## Setting the volume per atom of SiO2 (P6_422) by adjusting the biaxial strain in the (0001) plane

We want the biaxial strain in the (0001) plane at which SiO2 (P6_422) has a volume per atom of 14.23 Å³, give or take 0.02 Å³, and find it with PBEsol in Quantum ESPRESSO. The set of possible runs is fixed: 0, +1.5, +3 and +4.5 %.

We start at 0 %, which gives 13.81 Å³. The current value is too low. It is known that stretching a crystal usually gives it more volume, so +3 % is the sensible next step. The run at +3 % gives 14.11 Å³.

From a straight line through the last two runs, the target should lie near +4.2 %. A run at +4.5 %, the nearest setting on offer, gives 14.23 Å³. The result lies within the tolerance, which ends the search after three runs.